## Dependence of the formation energy of Ti2TaPd3Ge3 (Amm2) on share of Ge replaced by Si

Using r2SCAN in VASP, we search for the share of Ge replaced by Si at which Ti2TaPd3Ge3 (Amm2) has a formation energy of −0.7596 eV/atom, to within 0.0080 eV/atom. Calculations are available only at 0, 33.3, 66.7 and 100 %.

We begin at 66.7 %, which gives −0.7103 eV/atom. The value is too high. One run cannot indicate the direction, so we add a second run at 33.3 %, which gives −0.6567 eV/atom. A straight line through the two most recent points meets the target near 97 %. The run at 100 %, the nearest possible setting, yields −0.7586 eV/atom. The result meets the target of −0.7596 eV/atom within the tolerance, ending the search after three runs.